**Finding the biaxial strain in the (001) plane that gives GaAlP2 (P-4m2) a chosen mean nearest-neighbour distance**

We want the mean nearest-neighbour distance of GaAlP2 (P-4m2) to come to 2.381 Å, within 0.001 Å, and ask which biaxial strain in the (001) plane achieves this. The answer comes from r2SCAN calculations in VASP 6.6.1. The choice is restricted to -1, 0, +1 and +2 %, since these are the only settings at which a run can be made.

Our first calculation is made at 0 %. It gives 2.365 Å. So far the value is too low. Physics gives a clear hint here: stretching a crystal usually moves its atoms apart. Following that hint, we move to +1 % and obtain 2.373 Å. The last two points, joined by a straight line, reach the target at about +2.0 %. At +2 %, the nearest setting, the result is 2.381 Å. This meets the tolerance, and no further runs are needed.